For BaCSNCl (P2_1/m), the strain along [010] under uniaxial stress is sought at which the mean nearest-neighbour distance equals 2.0206 Å to within 0.0010 Å. The runs use PBE in VASP. Calculations can be done at -1.5, 0, +1.5 and +3 % and at no other setting.

A first calculation at -1.5 % yields 2.0044 Å. It is known that stretching a crystal usually moves its atoms apart. With the current value too low, the search continues at 0 %, which yields 2.0106 Å. A straight line through the two latest results crosses the target near +2.4 %. The closest available setting is +3 %, and it yields 2.0241 Å. Since the target falls between the results at 0 % and +3 %, a run at +1.5 %, which lies between the two, comes next and gives 2.0173 Å. Since +1.5 % and +3 % are neighbours and their results bracket 2.0206 Å without either falling within the tolerance, the search stops here. Of the two, +1.5 % is closer, at 2.0173 Å, and a straight line between them meets the target at about +2.2 %.